Strain along [010] under uniaxial stress as a handle on the uniaxial stress of CrB (Cmcm)

The question is at which strain along [010] under uniaxial stress the uniaxial stress of CrB (Cmcm) reaches -11.811 GPa, within 1.000 GPa. I answered it with PBEsol calculations in VASP. Runs are limited to -2, -1, +1 and +2 %, and no other settings are available.

I started at +2 % and got 10.325 GPa. As the value is too high and more stretching needs more tensile stress, the search shifts to +1 %. That run gave 5.348 GPa.

A straight line through the last two runs hits the target at about -2.4 %. The nearest setting available is -2 %, which gives -11.866 GPa. This one is inside the tolerance, which ends the search.